## Matching a wanted elastic constant C44 within crystals that contain titanium

The target is an elastic constant C44 of 62 GPa, within 8 GPa, and the candidates are 12 crystals that contain titanium. Calculations with PET-OMAD-S in UPET 0.3.1 are run for one candidate after another.

The table below lists the formation energy of each candidate, taken from earlier calculations.

```
candidate    structure  formation energy (eV/atom)
Hf4TiTa5Si6         P3                       -0.71
TiCuRuW           P4mm                       -0.08
TiMo2           I4/mmm                       -0.17
TiNb2Mo3N6        P3m1                       -0.98
Ti5AlSb2        I4/mcm                       -0.55
TiMoN2            R-3m                       -1.13
Ti4HgPbC2        P-6m2                       -0.68
Ca2TiGeP4          I-4                       -0.64
HfTiNbN3          P3m1                       -1.69
TiB12C2           R-3m                       -0.07
Ca2TiGeAs4         I-4                       -0.57
HfTi4N5           R-3m                       -1.94
```

Previous results for crystals that contain titanium point to a common trend, in which candidates with a higher formation energy mostly have a lower elastic constant C44. This trend is used to pick the next candidate. The first candidate is TiMo2, with a calculated elastic constant C44 of 53 GPa. Since the value is too low, a candidate with a lower formation energy is chosen next. This is Ti5AlSb2, whose formation energy is -0.55 eV/atom, and its result is 45 GPa. The value for Ti5AlSb2 went in the wrong direction, despite what the formation energy suggested. The formation energy alone does not fix the result, so the search carries on. To bring the value up, the next candidate should have a lower formation energy. The choice is Ca2TiGeP4, at -0.64 eV/atom, which gives 1 GPa. The result for Ca2TiGeP4 moved away from the target, against the rule of thumb, so the formation energy is not all that decides the outcome. The search continues. Because the value is too low, the search turns to TiMoN2, which has a lower formation energy (-1.13 eV/atom). The calculation gives 183 GPa. From the last two points, a straight line predicts a formation energy of roughly -0.80 eV/atom. The nearest remaining crystal is Hf4TiTa5Si6, with -0.71 eV/atom. It yields 58 GPa. The target of 62 GPa is met by Hf4TiTa5Si6, with a calculated value of 58 GPa.